Goal: find a crystal among 11 cadmium-doped crystals with a change in volume per atom of 1.01 % ± 0.20 %. Each candidate gets its own PBEsol run in the unnamed code. Here is the distance to the site's neighbours for each candidate, taken from earlier calculations.

```json
[
  {"candidate": "CuAgHgGeTe4", "crystal structure": "I-4", "defect": "Cd-doped, cell of 40 atoms", "mean distance to neighbours (Å)": 2.83},
  {"candidate": "ZnAg2SiO4", "crystal structure": "Pc", "defect": "Cd-doped, cell of 32 atoms", "mean distance to neighbours (Å)": 2.16},
  {"candidate": "AlIn3P4", "crystal structure": "P-42m", "defect": "Cd-doped, −2.4% biaxial strain in the (001) plane, cell of 32 atoms", "mean distance to neighbours (Å)": 2.51},
  {"candidate": "LaAg2", "crystal structure": "Imma", "defect": "Cd-doped, cell of 24 atoms", "mean distance to neighbours (Å)": 3.14},
  {"candidate": "CuBC4N4", "crystal structure": "P-43m", "defect": "Cd-doped, cell of 40 atoms", "mean distance to neighbours (Å)": 2.14},
  {"candidate": "In2SnTe", "crystal structure": "I-42d", "defect": "Cd-doped, cell of 32 atoms", "mean distance to neighbours (Å)": 2.82},
  {"candidate": "LiMg7", "crystal structure": "P-6m2", "defect": "Cd-doped, +0.5% biaxial strain in the (0001) plane, cell of 24 atoms", "mean distance to neighbours (Å)": 3.14},
  {"candidate": "Al4Bi2O9", "crystal structure": "Pbam", "defect": "Cd-doped, cell of 30 atoms", "mean distance to neighbours (Å)": 2.18},
  {"candidate": "Nb2GaC", "crystal structure": "P6_3/mmc", "defect": "Cd-doped, cell of 32 atoms", "mean distance to neighbours (Å)": 3.00},
  {"candidate": "LiNi2P2", "crystal structure": "I4/mmm", "defect": "Cd-doped, cell of 25 atoms", "mean distance to neighbours (Å)": 2.92},
  {"candidate": "Al4GaAs5", "crystal structure": "Cm", "defect": "Cd-doped, cell of 50 atoms", "mean distance to neighbours (Å)": 2.58}
]
```

Guide for the choice: in earlier results for cadmium-doped crystals, those with a larger distance to the site's neighbours mostly have a smaller change in volume per atom.

The first run is for Cd-doped Al4GaAs5: 0.68 %. The result is below the target, so the next candidate should have a smaller distance to the site's neighbours. Cd-doped Al4Bi2O9 has 2.18 Å and comes out at 4.76 %. A linear estimate from the two most recent results suggests a distance to the site's neighbours of approximately 2.55 Å. The nearest remaining candidate is Cd-doped AlIn3P4, with 2.51 Å, which yields 0.88 %. That is the one. Finished after three runs.